Adjusting the volume per atom of NaI (rock salt) by pressure

The question for NaI (rock salt) is at which pressure its volume per atom reaches 30.7 Å³, within 0.1 Å³. We answer it with PET-OMAD-S calculations in UPET. Runs exist for 0, 0.5, 1, 1.5 and 2 GPa and for no other settings, so the question has to be answered on this grid.

At 0 GPa, the starting point, the result is 32.9 Å³.

As pressure lowers the volume per atom, and the present value is too high, the search moves towards 0.5 GPa. With this setting we obtain 31.9 Å³.

Drawing a straight line through the last two results, we expect the target near 1.10 GPa. We run the closest available setting, 1 GPa, and obtain 31.1 Å³.

The direction is right, but the target has not been reached. The next run, at 1.5 GPa, yields 30.4 Å³.

No setting meets the tolerance. The target of 30.7 Å³ falls between the results for the neighbouring settings 1 GPa and 1.5 GPa, and there is no setting between these two to try. Of the two, 1.5 GPa comes closer, giving 30.4 Å³. Interpolating linearly, we would expect the target near 1.29 GPa.